I want the strain along [0001] under uniaxial stress at which CoPd (R-3m) has a volume per atom of 13.285 Å³, to within 0.010 Å³. To find it, I run PET-OMat-S calculations in UPET 0.3.1. I can only carry out calculations at -1, 0, +1 and +2 % and at no other setting.

A first run at +1 % yields 13.438 Å³. 0 % is the next setting I try, because the value is too high and stretching a crystal usually gives it more volume. It yields 13.363 Å³. The straight line through the last two runs crosses the target at about -1.0 %. I therefore calculate at -1 %, the nearest setting, which yields 13.291 Å³. With this I have met the target of 13.285 Å³ after three runs.